## Finding the biaxial strain in the (001) plane that gives NbCoRuMo (Pmmm) a target volume per atom

Using MACE-MPA-0 in MACE 0.3.16, I searched for the biaxial strain in the (001) plane that gives NbCoRuMo (Pmmm) a volume per atom of 14.40 Å³, within 0.03 Å³. I can give results for -2.4, -1.2, 0, +1.2 and +2.4 % only, since these are the settings at which runs are possible.

The first run, at 0 %, gives 14.57 Å³. The value so far is too high. Since stretching a crystal usually gives it more volume, I moved to −2.4 %, which gave 14.28 Å³. A straight line through the last two runs reaches the target at about −1.4 %. The nearest available setting is −1.2 %, which gives 14.42 Å³. With this, the search is done. The result is within the tolerance, and it took three runs.

Here is the complete set of runs, in the sequence in which I performed them.

```
strain (%)  volume per atom (Å³)
0                          14.57
−2.4                       14.28
−1.2                       14.42
```